Which biaxial strain in the (001) plane brings the mean nearest-neighbour distance of InAlN2 (I-42d) to 1.9695 Å, give or take 0.0008 Å? The answer comes from MACE-MPA-0+D3(BJ) calculations in MACE 0.3.16. Results are available for 0, +1.2, +2.4 and +3.6 %, and nowhere in between.

The first run, at +3.6 %, gives 1.9746 Å. So far the result is too high, and stretching a crystal usually moves its atoms apart. This points to +2.4 % as the next setting. It gives 1.9690 Å. This is within the tolerance, so the search ends here. The value of 1.9695 Å itself would fall at about +2.51 %, by interpolation between the runs.